**Looking through fluorine-doped crystals for the right substitution energy**

The task here is to pick out, from 12 fluorine-doped crystals, one with a substitution energy of 3.317 eV to within 0.200 eV. The substitution energy is calculated one crystal after another, using r2SCAN+D3(BJ)-ATM in the unnamed plane-wave code. We already have the distance to the site's neighbours for all candidates from earlier calculations:

| candidate | crystal structure | defect | mean distance to neighbours (Å) |
|---|---|---|---|
| MgSb2O6 | P4_2/mnm | F-doped, cell of 36 atoms | 2.151 |
| AcH2 | fluorite | F-doped, cell of 48 atoms | 2.588 |
| LiNbO2 | P6_3/mmc | F-doped, cell of 32 atoms | 2.207 |
| Si3GeO8 | Cmmm | F-doped, cell of 48 atoms | 1.952 |
| NbO | Pm-3m | F-doped, cell of 24 atoms | 2.212 |
| KClO3 | P2_1/m | F-doped, cell of 40 atoms | 2.020 |
| ZnCuO2 | P3m1 | F-doped, cell of 36 atoms | 2.200 |
| IrO2 | P4_2/mnm | F-doped, cell of 24 atoms | 2.074 |
| ThO2 | I4/mmm | F-doped, −2% biaxial strain in the (001) plane, cell of 24 atoms | 2.467 |
| InGaZnO4 | R3m | F-doped, cell of 28 atoms | 2.278 |
| Zr3CN | R3c | F-doped, cell of 30 atoms | 2.392 |
| HfTaC2 | R-3m | F-doped, cell of 28 atoms | 2.447 |

Past results on fluorine-doped crystals point one way. A larger distance to the site's neighbours usually comes with a lower substitution energy, and that helps decide what to try.

First candidate: F-doped ZnCuO2. Its substitution energy comes out at -1.372 eV. The result is below the target, so the next candidate should have a smaller distance to the site's neighbours. F-doped Si3GeO8 has 1.952 Å and comes out at 3.427 eV. This crystal fits the target of 3.317 eV. The search ends here.